A minimum direct gap of 1.952 eV, within 0.200 eV, is to be found among 11 crystals that contain carbon. Calculations with PBEsol in VASP are carried out for one candidate at a time. The candidates are listed below together with their mean atomic mass, which is already known.

| candidate | mean atomic mass (u) |
|---|---|
| GePbC2 (P-4m2) | 75.96 |
| LiAgCO3 (Cc) | 29.14 |
| NaCNO (R3m) | 16.25 |
| K2CO3 (P6_3/mcm) | 23.03 |
| Cu2CN2 (I4/mmm) | 33.42 |
| K2SiSnCO7 (P2_1/m) | 29.08 |
| Si5GeC6 (Cm) | 23.76 |
| LiCO2 (P2_1/c) | 12.74 |
| Si5Ge2C3 (C2) | 32.17 |
| ZrSnC2 (P-4m2) | 58.49 |
| MgAg2C2O6 (R-3) | 32.73 |

Earlier results for crystals that contain carbon show that those with a higher mean atomic mass mostly have a smaller minimum direct gap. This is used to guide the choice of candidates.

1. As the first candidate, ZrSnC2 is taken. Its minimum direct gap comes out as 0.555 eV.
2. A crystal with a lower mean atomic mass is needed because the last value is too low. The choice falls on Cu2CN2 (mean atomic mass 33.42 u), which gives 1.270 eV.
3. To raise the result, a crystal with a lower mean atomic mass is required, and Si5GeC6, with 23.76 u, is selected. It gives 1.506 eV.
4. This result is too low, so a crystal with a lower mean atomic mass is taken next: K2CO3, with a mean atomic mass of 23.03 u. It gives 4.271 eV.

It is expected, on the evidence of the completed runs and of the search rule, that the wanted crystal has a mean atomic mass between 23.03 u and 23.76 u. No untried candidate is found in this interval, so the search ends here. Of the crystals computed, Si5GeC6 came closest, with 1.506 eV.